**Search for a target maximum zone-centre phonon frequency without LO shift among crystals that contain tin**

I look among 16 crystals that contain tin for one with a maximum zone-centre phonon frequency without LO shift of 455 cm⁻¹, to within 20 cm⁻¹. Each candidate is calculated in turn with PET-OMat-S in UPET. The mean atomic mass of each candidate, known before the search:

| candidate | mean atomic mass (u) |
|---|---|
| Si3Sn3P8 (P-6) | 49.2 |
| Zr2Ge3Sn2C (R3m) | 81.2 |
| MnAuSn (half-Heusler) | 123.5 |
| Si3Sn4Pb (Pmm2) | 95.8 |
| GaAuSn (I4mm) | 128.5 |
| BeSnSe2 (R-3m) | 71.4 |
| NiCu5Sn2 (Pm) | 76.7 |
| Mn2FeSn (Heusler) | 71.1 |
| TiSnS4 (Imma) | 49.1 |
| Mg8SiGe2Sn (I4/mmm) | 40.5 |
| SiSn (wurtzite) | 73.4 |
| Si4Ge5Sn (I-4m2) | 59.4 |
| Sn3N4 (P6_3/m) | 58.9 |
| NiAuSn8 (C222) | 120.5 |
| ZnCdSn2O4 (Cm) | 59.9 |
| Si5Ge4Sn3C4 (Pm) | 52.2 |

Among crystals that contain tin, a higher mean atomic mass has mostly gone with a lower maximum zone-centre phonon frequency without LO shift in earlier results, so I let the mean atomic mass guide my choice.

1. First candidate: MnAuSn. Its maximum zone-centre phonon frequency without LO shift comes out as 152 cm⁻¹.
2. Since the value is too low, I pick Zr2Ge3Sn2C, whose mean atomic mass is lower at 81.2 u. Result: 463 cm⁻¹.

This is the crystal sought. Search finished after two runs.